## Screening crystals of space group Cm for a given band gap

Which of 12 crystals of space group Cm has a band gap of 0.576 eV, within 0.100 eV? We calculate the band gap one candidate at a time with HSE06@PBE in GPAW 26.7.0. Structures used here come from earlier relaxations with PBEsol. The following table gives the known mean atomic mass for all candidates.

| candidate | mean atomic mass (u) |
|---|---|
| BePb4SeS4 | 105 |
| GaIn2As2P | 80 |
| Ge3PbSe4 | 93 |
| MgSiO3 | 20 |
| YGa2N3 | 45 |
| Zn4Pb4SeS7 | 87 |
| AlGa2B3N6 | 24 |
| Cd6Te5Se | 116 |
| Si5GeC6 | 24 |
| Mg3PbTe2Se2 | 87 |
| AlGa2In2P5 | 55 |
| Al2Ga3As5 | 64 |

Earlier results for crystals of space group Cm show that those with a higher mean atomic mass mostly have a smaller band gap. This guides the choice of candidates.

First, Al2Ga3As5: the result is 1.712 eV. To bring the value down, the next candidate has a higher mean atomic mass. This is Ge3PbSe4 at 93 u, giving 0.539 eV. With this, the crystal that was looked for is found.